Which of the crystals that contain magnesium has the wanted band gap

Using PBEsol+U in SIESTA, we calculate the band gap of 13 crystals that contain magnesium one at a time until one lies within 0.1 eV of 2.1 eV.

The table below lists the mean nearest-neighbour distance of each candidate from earlier calculations.

```
candidate,structure,mean nearest-neighbour distance (Å)
MgSeO4,Cmcm,1.755
MgWO4,Cmcm,1.832
MgHfO3,P4mm,2.017
MgO,rock salt,2.120
MgMoO4,Cmcm,1.824
BaMgZrTiO6,F-43m,2.149
MgSO4,Cmcm,1.587
MgTaVO6,Cm,1.826
MgZrO3,P4mm,2.020
MgTiO3,P4mm,1.907
MgTiO3,R3m,1.904
MgSnO3,P4mm,2.029
MgCrO4,Cmcm,1.718
```

Within crystals that contain magnesium, earlier results show that the band gap is mostly smaller when the mean nearest-neighbour distance is larger. Candidates are chosen with this in mind.

The search begins with MgSnO3, which gives 1.1 eV.

This is too low, so the next candidate has a smaller mean nearest-neighbour distance: MgTiO3 (R3m), with 1.904 Å. It gives 2.1 eV.

The result matches the target of 2.1 eV, so this is the crystal sought. The search ends after two runs.